Choosing the biaxial strain in the (0001) plane that gives HgO (P3_221) a target minimum direct gap

The aim is to find the biaxial strain in the (0001) plane at which the minimum direct gap of HgO (P3_221) reaches 2.320 eV within 0.008 eV. Each run uses HSE06@PBE in GPAW 26.7.0. The crystal structures had been relaxed beforehand with a different method, PBE+D3(BJ). Only the settings -1.5, -0.75, 0, +0.75 and +1.5 % are available for calculation.

The search starts at 0 %, which gives 2.357 eV. The value is too high. The direction is not yet known, so a further run is made at -1.5 %. It yields 2.294 eV. A straight line through the last two runs reaches the target at about -0.88 %. The nearest available setting is -0.75 %, which gives 2.324 eV. The deviation from 2.320 eV is within the tolerance. In total, the search took three runs.